Crystals that contain zirconium: locating a target bulk modulus

This entry seeks, among 15 crystals that contain zirconium, one with a bulk modulus of 154.6 GPa, within 6.0 GPa. The bulk modulus is calculated for one candidate at a time with PET-OMAD-S in UPET. From earlier calculations, the formation energy of every candidate is already known:

| candidate | structure | formation energy (eV/atom) |
|---|---|---|
| ZrAu2 | I4/mmm | -0.6417 |
| Zr2TiN3 | Immm | -1.9213 |
| ZrHfN2 | P-6m2 | -1.9269 |
| ZrHfTa2W2 | Pmma | -0.0546 |
| Zr4AlSn | P-6m2 | -0.4560 |
| ZrTaV4 | Cm | -0.0118 |
| Zr2HfNbN4 | Cmmm | -1.7694 |
| Zr3TiN4 | Pm-3m | -1.9211 |
| ZrHf4N5 | Immm | -1.9471 |
| Zr2HfTaN4 | P3m1 | -1.7764 |
| Zr2Ge2SeS | P4mm | -1.2032 |
| Zr4AuP | P4/mcc | -0.7552 |
| Zr2TiTaSi8 | Amm2 | -0.6510 |
| Zr2Al3In3 | P-4m2 | -0.3286 |
| Zr2HfMoC4 | Cm | -0.7389 |

Earlier results for crystals that contain zirconium show that those with a higher formation energy mostly have a lower bulk modulus. This guides the choice among the candidates.

The first candidate is Zr2HfNbN4, with a bulk modulus of 259.3 GPa. Since the result exceeds the target, ZrAu2 follows, its formation energy being higher at -0.6417 eV/atom. The result is 152.7 GPa. The search ends here, since this crystal meets the target of 154.6 GPa.